Exercise: which of 12 crystals that contain niobium has a maximum zone-centre phonon frequency without LO shift of 198 cm⁻¹, within 20 cm⁻¹? The maximum zone-centre phonon frequency without LO shift is calculated with PBEsol in GPAW, one candidate at a time. Start from mean nearest-neighbour distance, known for each candidate from earlier calculations.

| candidate | structure | mean nearest-neighbour distance (Å) |
|---|---|---|
| TaNbGa6 | P4/mmm | 2.677 |
| NbCoRuMo | Pmmm | 2.671 |
| NbGe2 | I4/mmm | 2.751 |
| TaNb3P4 | C2 | 2.515 |
| NbAl5Co4 | P4/mmm | 2.489 |
| TaNb2N3 | R32 | 2.211 |
| TaNbP2 | Imm2 | 2.514 |
| TaNbC2 | P4/mmm | 2.216 |
| NbGa12 | Im-3 | 2.779 |
| NbCu | CsCl type | 2.675 |
| Ta2NbC3 | Immm | 2.216 |
| NaNbO3 | P4/mbm | 2.079 |

Earlier results for crystals that contain niobium show mean nearest-neighbour distance and maximum zone-centre phonon frequency without LO shift mostly moving in opposite directions: a larger mean nearest-neighbour distance, a lower maximum zone-centre phonon frequency without LO shift. The next candidate is chosen accordingly.

We start with Ta2NbC3: 644 cm⁻¹.

Too high, so the next pick has a larger mean nearest-neighbour distance: NbGe2, 2.751 Å, giving 222 cm⁻¹.

To bring the value down, we choose a larger mean nearest-neighbour distance. NbGa12 has 2.779 Å and gives 202 cm⁻¹.

The search ends here: this crystal is the one sought, after three runs.